Goal: find, among 14 films with (11-20) faces, a crystal whose electron affinity is within 0.05 eV of 3.42 eV. The electron affinity of each candidate is calculated separately with HSEsol in the unnamed plane-wave code. The structures had been relaxed with PBE before these calculations.

The candidates and their band gaps, as obtained in earlier calculations, are as follows.

| candidate | crystal structure | film | band gap (eV) |
|---|---|---|---|
| LaAgO2(11-20) | P6_3/mmc | 9.6 Å | 3.571 |
| ZnAlInO4(11-20) | R3m | 6.6 Å | 3.175 |
| LiGaTe2(11-20) | – | 11 Å, Te at the surface | 1.354 |
| Li5Ga5Te8S2(11-20) | – | 11 Å, S at the surface | 1.478 |
| Si3Sn(11-20) | R3m | 10.2 Å, H-capped | 1.537 |
| AlInO3(11-20) | R3m | 11.5 Å | 2.961 |
| CoAgO2(11-20) | P6_3/mmc | 4.3 Å | 1.402 |
| Li5Ga5Te8Se2(11-20) | – | 11 Å, Se at the surface | 1.428 |
| Si2GeSn(11-20) | P3m1 | 10.3 Å, H-capped | 1.595 |
| GaInAs2(11-20) | R3m | 6.3 Å | 0.916 |
| HgZnTe2(11-20) | R3m | 11.3 Å | 1.468 |
| Ga3SbAs2(11-20) | P3m1 | 6.3 Å | 0.762 |
| MgZn2O3(11-20) | P3m1 | 4.9 Å | 3.443 |
| AlInCu2O4(11-20) | P-3m1 | 4.7 Å | 1.467 |

The search draws on a trend seen earlier for films with (11-20) faces: a larger band gap mostly comes with a smaller electron affinity.

The search begins with Ga3SbAs2(11-20), which gives 4.54 eV. That is too high, so a crystal with a larger band gap comes next: Si2GeSn(11-20), with a band gap of 1.595 eV. It gives 3.32 eV. Linear estimate from the last two results: a band gap of about 1.527 eV. Nearest remaining candidate: Si3Sn(11-20) (1.537 eV). Result: 3.42 eV. This crystal fits the requirement within the tolerance, which completes the search after three runs.